Our question concerns BP (wurtzite): for which biaxial strain in the (11-20) plane is its mean nearest-neighbour distance equal to 1.9825 Å, within a tolerance of 0.0010 Å? We answer it by calculation, using SIESTA 5.4.2 with WC. The available settings are limited to 0, +0.75, +1.5 and +2.25 %, and the answer must be sought among these.

A first calculation is made at 0 %. The result is 1.9692 Å. The value so far is too low. We know that stretching a crystal usually moves its atoms apart, so the next setting to try is +0.75 %. It gives 1.9743 Å. A straight line through the last two results reaches the target at about +1.96 %. The nearest available setting is +2.25 %, which gives 1.9844 Å. Since the results at +0.75 % and +2.25 % enclose the target, the next run is at +1.5 %, between the two. The result is 1.9794 Å. No available setting gives a result within the tolerance. The neighbouring settings +1.5 % and +2.25 % give results on either side of the target of 1.9825 Å, yet both miss it. Of these, +2.25 % comes closest, with 1.9844 Å. Interpolating linearly between them, we would expect the target at about +1.96 %.

To close this part, the runs are shown once more in a single table, in the order in which they were done.

| strain (%) | mean nearest-neighbour distance (Å) |
|---|---|
| 0 | 1.9692 |
| 0.75 | 1.9743 |
| 2.25 | 1.9844 |
| 1.5 | 1.9794 |